Here we search for a shear modulus of 24.69 GPa, within 0.60 GPa, among 10 crystals of three elements. Candidates are calculated one at a time with GFN1-xTB in tblite.

Earlier calculations give the volume per atom of each candidate, listed in the table below.

```
candidate  structure  volume per atom (Å³)
Al3AsP2         P3m1                21.453
HfW3S8         P-6m2                18.086
Si3GeSn2        Imm2                25.510
Ga3AsP2         P3m1                22.964
B2PN           I-42d                 8.678
Al6AsP5        P-4m2                21.469
Ga4SbAs3        Amm2                25.334
Al5AsP4           Cm                21.455
Ga4SnO8         C2/m                11.528
Al5InP6         P3m1                22.336
```

Earlier results for crystals of three elements show that those with a larger volume per atom mostly have a lower shear modulus. We use this to guide the choice. We start with Ga4SbAs3. Its shear modulus is 26.30 GPa. We need a lower result, which points to a larger volume per atom. Si3GeSn2, with 25.510 Å³, gives 24.53 GPa. This is within the tolerance, so this crystal is the one we were looking for.